I ask at which pressure the lattice parameter a of CsW2N6 (Fd-3m) reaches 10.55 Å, within 0.03 Å, and answer this with PET-MAD-S 1.6 calculations in UPET. The settings available to me were 0, 2.5, 5, 7.5 and 10 GPa, and I have no results in between.

I begin at 0 GPa, where I find 10.84 Å. At this point my result was too high. It is known that pressure usually shortens the lattice parameters, so the next setting I chose was 2.5 GPa, and it yielded 10.74 Å. From a linear estimate based on the last two runs, I expect the target near 7.3 GPa. I run the closest available setting, 7.5 GPa, and obtain 10.45 Å. The last two runs, joined by a straight line, put the target at roughly 5.8 GPa. At 5 GPa, the nearest available setting, I find 10.62 Å. The search ended without a match. Between the adjacent settings 5 GPa and 7.5 GPa, the result passes through 10.55 Å, but neither run falls within the tolerance. Of the two, 5 GPa comes closest with 10.62 Å. Interpolating linearly, I estimate that the target corresponds to about 6.0 GPa.